The search covers 9 crystals of space group Imm2, looking for a formation energy of -2.17 eV/atom within 0.07 eV/atom, and each candidate is calculated individually with PBEsol in Quantum ESPRESSO. Each candidate comes with a known mean atomic mass, listed here.

| candidate | mean atomic mass (u) |
|---|---|
| Ga2SeS2 | 56.51 |
| W5Si9Ge | 82.97 |
| Sc2GeTe3Se | 89.19 |
| GaInCu2O4 | 46.95 |
| ZnSiO3 | 28.29 |
| Sc2Al2GaSb5 | 82.24 |
| TiNbO4 | 34.13 |
| Zn3Be2O5 | 29.42 |
| Ti3MoCN | 44.26 |

Earlier results for crystals of space group Imm2 show that those with a higher mean atomic mass mostly have a higher formation energy, which helps guide the choice of the next candidate.

Sc2GeTe3Se was calculated first and gives a formation energy of -0.89 eV/atom. Being too high, this calls for a candidate with a mean atomic mass that is lower. Ga2SeS2, at 56.51 u, gives -0.63 eV/atom. For Ga2SeS2 the value went the wrong way despite the rule of thumb, which shows that the mean atomic mass alone does not decide the outcome. Even so, the search goes on. As the result lies above the target, the search continues with ZnSiO3, where the mean atomic mass is lower at 28.29 u, and obtains -2.19 eV/atom. Since this meets the target value -2.17 eV/atom, the search is finished.